The question addressed here is at which pressure the minimum direct gap of BaSrO2 (P4/mmm) reaches 3.46 eV, within 0.02 eV, and it is answered by G0W0@PBE calculations in ABINIT. The geometries were not relaxed anew here, but taken from an earlier relaxation with PBEsol. Calculations are available only at 0, 3, 6 and 12 GPa, so the answer can be given only in terms of these settings.

At 0 GPa, the initial run produces 3.59 eV. The opening run used a setting at the limit of the range, and its value turned out to be too high. This left only one side of the range open, so the search moved on to 6 GPa, where the value was 3.34 eV. A linear estimate from the two latest runs gives about 3.1 GPa for the target, and the nearest available setting, 3 GPa, produces 3.46 eV. Since this agrees with the target of 3.46 eV within the tolerance, no further runs are needed.